Which biaxial strain in the (0001) plane gives Ir (hcp) the wanted strain normal to the plane

The aim is the biaxial strain in the (0001) plane at which the strain normal to the plane of Ir (hcp) comes to −1.551 %, within 0.200 %. The runs use r2SCAN in VASP 6.6.1. The accessible settings are limited to -2, -1, +1 and +2 %.

The first run, at +1 %, gives −0.760 %.

It is known that a crystal that is stretched in a plane usually gets thinner across it. The value so far is too high, so the search continues with +2 %, which yields −1.486 %.

That result meets the target of −1.551 % within the tolerance. The search stops after two runs.